## Selection of a crystal from crystals of space group P3m1 that contain sulfur for a set band gap

The aim was to find which of 13 crystals of space group P3m1 that contain sulfur had a band gap of 1.192 eV, within 0.060 eV. The band gap was calculated with PBEsol in GPAW 26.7.0 for one candidate at a time. The calculations used structures that had previously been relaxed with PBE.

The candidates are listed below together with their mean atomic mass, which was known in advance.

| candidate | mean atomic mass (u) |
|---|---|
| Zn4SeS3 | 54.58 |
| Be3CdS4 | 33.46 |
| MgZn2SeS2 | 49.69 |
| ZrHfTiS6 | 56.66 |
| CaBe2CS | 20.43 |
| Zn2Hg2TeS3 | 94.47 |
| Zn3TeSeS | 72.46 |
| Mg2ZnTe2S | 66.88 |
| Zn2Cd2TeS3 | 72.42 |
| Cd2TeS | 96.12 |
| Zn4Te2SeS | 78.47 |
| Zn2HgSeS2 | 79.07 |
| ZrNbSnS6 | 55.02 |

In earlier results for crystals of space group P3m1 that contain sulfur, crystals whose mean atomic mass was higher mostly had a smaller band gap. Candidates were chosen with this in mind.

The first candidate was ZrNbSnS6, whose band gap came out as 0.000 eV. Being too low, the result led to the choice of CaBe2CS, a crystal with a lower mean atomic mass of 20.43 u, which yielded 1.158 eV. The value agreed with the target of 1.192 eV, so this crystal was taken as the one sought.